We want the strain along [010] under uniaxial stress at which SnPbTeS (C2/m) has a uniaxial stress of -0.5 GPa, to within 0.1 GPa, and we find it with PET-MAD-S 1.6 calculations in UPET. Results can be obtained for -1, -0.5, +0.5 and +1 % and nothing in between.

To begin with, a run at +1 % gives 0.5 GPa. With the current value too high, we can use a simple physical fact. More stretching needs more tensile stress. Following this, the search moves to +0.5 % and obtains 0.2 GPa. The linear estimate from the last two runs is about -0.67 %. The nearest setting to that is -0.5 %, and the run there gives -0.2 GPa. The last two runs, joined by a straight line, reach the target at roughly -1.25 %. So the next run is at -1 %, the nearest setting available, giving -0.5 GPa. This is close enough to the target of -0.5 GPa, and the search stops.